## Selecting a crystal with a set effective electron mass from crystals that contain arsenic

Which of 13 crystals that contain arsenic has an effective electron mass of 0.29 mₑ, within 0.02 mₑ? Candidates are calculated one at a time with PBEsol in VASP 6.6.1.

From earlier calculations, the candidates have the following values of band gap:

\begin{tabular}{lrr}
\hline
candidate & structure & band gap (eV) \\
\hline
AlAs & Pa-3 & 0.34 \\
Li6SbAsO8 & P2 & 3.28 \\
Al2InAs2P & Cm & 1.20 \\
Al2Ga2SbAs3 & P-4m2 & 0.66 \\
KAsCO & R3m & 2.77 \\
B3SbAsP & Imm2 & 0.43 \\
Ga6AsN5 & P31m & 0.99 \\
Al2Ga4SbAs3P2 & Cm & 0.42 \\
TaAsO4 & P-4m2 & 0.75 \\
Al2Ga3Sb3As2 & Cm & 0.32 \\
Al3InSb2As2 & Pm & 0.59 \\
InAsOF5 & C2/m & 1.26 \\
K2NaGaAs2 & Ibam & 0.90 \\
\hline
\end{tabular}

In earlier results on crystals that contain arsenic, band gaps and effective electron masses mostly rise together, a larger band gap going with a larger effective electron mass. The search relies on this.

The search starts with Al2Ga4SbAs3P2, whose effective electron mass comes out as 0.12 mₑ. Since the value is too low, the next candidate is InAsOF5, whose band gap is larger (1.26 eV). Result: 0.48 mₑ. Linear estimate: band gap of about 0.82 eV. Nearest remaining candidate: TaAsO4 (0.75 eV), giving 0.47 mₑ. To lower the result, B3SbAsP is tried, with a smaller band gap of 0.43 eV. It gives 0.33 mₑ. After four runs, the search stops with no crystal found. The results and the guiding rule place the required band gap between 0.42 eV and 0.43 eV. None of the remaining candidates lies there, and the nearest value obtained is 0.33 mₑ, for B3SbAsP.